This section searches 10 crystals of space group P4/mmm that contain platinum for a mean nearest-neighbour distance of 2.568 Å within 0.009 Å. Each candidate is calculated in turn with SevenNet-0 in SevenNet. The mean atomic mass of each candidate is already known and appears in the following table.

| candidate | mean atomic mass (u) |
|---|---|
| FeNiPt2 | 126.17 |
| Fe5CoNiPt | 73.99 |
| FeNi6Pt | 75.39 |
| BeNiPt2 | 114.47 |
| Ta6PdPt | 173.40 |
| Al4Ni3Pt | 59.89 |
| NiPt | 126.89 |
| Fe3Co2Pt | 80.08 |
| Fe5CoCuPt | 74.60 |
| MnFePt6 | 160.16 |

Among crystals of space group P4/mmm that contain platinum, a higher mean atomic mass mostly goes with a larger mean nearest-neighbour distance, according to earlier results. The search uses this to pick the next candidate.

1. For the first candidate, MnFePt6, the calculation yields 2.739 Å.
2. The value exceeds the target, so we move to BeNiPt2, whose mean atomic mass of 114.47 u is lower. It gives 2.563 Å.

With this value within the tolerance, the search has found its crystal after two runs.